Searching crystals that contain scandium for a target volume per atom

Using PBE in VASP 6.6.1, we calculate the volume per atom of candidates from a set of 13 crystals that contain scandium, one at a time, until one lies within 0.60 Å³ of 20.70 Å³. Each candidate comes with a known mean atomic mass, listed below.

```
candidate   structure  mean atomic mass (u)
Sc3Ge           Fm-3m                  51.9
ScSb3S          Pm-3m                  88.5
LiSc2            R-3m                  32.3
ScS              Cmmm                  38.5
BaSc4           Pm-3m                  63.4
Sc4Mo           Im-3m                  55.2
Sc2SnSe5         P4mm                  75.4
Sc2GeTe5         Cmmm                 100.1
ScSb3S           P4mm                  88.5
Na3Sc      Cu3Au type                  28.5
ScSiS4         P6/mmm                  33.5
ScAl3N4            Pm                  22.7
ScAl4        P6_3/mmc                  30.6
```

We can use a trend from earlier results here. For crystals that contain scandium, those with a higher mean atomic mass mostly also have a larger volume per atom. First we calculate BaSc4 and get 33.36 Å³. We are above the target. The next crystal, ScAl3N4, has a lower mean atomic mass (22.7 u) and gives 11.55 Å³. From a straight line through the last two results, the target should sit at a mean atomic mass of about 39.8 u. ScS, with 38.5 u, is the nearest remaining candidate and gives 18.86 Å³. To bring the result up, we choose Sc3Ge, whose mean atomic mass of 51.9 u is higher. Its result is 20.57 Å³. This is the crystal we were looking for, so the search stops here.